Out of 9 crystals that contain hafnium, which one has a density of 6.43 g/cm³, to within 0.30 g/cm³? I calculated the candidates one by one with PBEsol in VASP. Here is the mean atomic mass of every candidate, which is already available.

```
candidate           structure  mean atomic mass (u)
Mg2HfSiO6                  Cc                  35.1
HfWMo2N2                 P4mm                  97.0
BaHfS3       cubic perovskite                  82.4
Sr3HfSnO7                I4mm                  56.0
HfMoN                    P3m1                  96.1
HfTi3Ni4Si4             P-43m                  55.8
HfMoN2                   Pmm2                  75.6
HfTiSi2Ge2                 C2                  71.3
Hf2GaPt                  Pmmm                 155.4
```

To choose the next candidate, it helps that for crystals that contain hafnium a higher mean atomic mass has mostly gone with a higher density in earlier results.

The first candidate, HfMoN2, gives 11.78 g/cm³. Too high, so the next choice is HfTi3Ni4Si4, whose mean atomic mass is lower at 55.8 u. The result is 6.43 g/cm³. With this result the crystal counts as a match for 6.43 g/cm³, and no further candidates need to be checked.